The aim was to find the biaxial strain in the (001) plane at which the volume per atom of Sc3CoC4 (Immm) reached 11.27 Å³, within 0.03 Å³. Calculations with PBEsol in VASP were used. Runs were possible only at 0, +1.5, +3 and +4.5 %.

A first calculation at 0 % returned 10.82 Å³. It is known that stretching a crystal usually gives it more volume. Because the current value was too low, +3 % was chosen next. It gave 11.29 Å³. That met the target of 11.27 Å³ within the tolerance, which closed the search. Interpolating between runs, exactly 11.27 Å³ would have been reached at about +2.87 %.